## LaPb3 (Cu3Au type): setting the elastic constant C12 with the pressure

The question here is at which pressure the elastic constant C12 of LaPb3 (Cu3Au type) reaches 64.44 GPa, within 2.00 GPa. We answer it with PET-OMAD-S calculations in UPET. The available settings are limited to 0, 2, 4 and 8 GPa.

We start at 8 GPa and get 83.18 GPa.

The first run already used a setting at one end of the range, and its result came out too high. That leaves only the settings on one side, so the next run uses 4 GPa, which gives 63.41 GPa.

The result falls within the tolerance, so the search is finished after two runs.